**Crystals that contain yttrium: selecting by Debye temperature**

Question: which of 10 crystals that contain yttrium has a Debye temperature of 361.93 K, within 10.00 K? The Debye temperature is calculated with PBEsol in the unnamed code, one candidate at a time.

The table lists the volume per atom of each candidate. The values come from earlier calculations.

| candidate | volume per atom (Å³) |
|---|---|
| Li2YSbTe3Se (Pm) | 26.33 |
| LuYO3 (Cm) | 13.13 |
| YGaCO (P6_3mc) | 13.46 |
| YZn2 (cubic Laves) | 18.27 |
| YSc2N3 (P2_1/m) | 12.21 |
| YAgS2 (P-42_1m) | 21.00 |
| Y3Sc2InN6 (C2/m) | 13.04 |
| Y3ScGa4In4N12 (P3m1) | 11.84 |
| Y3AlN4 (P3m1) | 15.85 |
| Y4ScAs5 (I4/m) | 22.98 |

For crystals that contain yttrium, a larger volume per atom mostly goes with a lower Debye temperature. We use this to pick the next candidate.

Y3ScGa4In4N12 is calculated first. It gives 441.61 K. Since the result is too high, the next candidate has a larger volume per atom. This is YGaCO, with 13.46 Å³. Its result: 562.52 K. The result for YGaCO moved away from the target. This goes against the rule of thumb. So the volume per atom is not all that counts. The search goes on. Since the result is too high, the next candidate has a larger volume per atom. This is YZn2, with 18.27 Å³. Its result: 316.78 K. A straight line through the last two results puts the target at a volume per atom of about 17.39 Å³. Of the candidates left, Y3AlN4 comes nearest, at 15.85 Å³. It gives 353.17 K. The result is within the tolerance. The search ends with this crystal.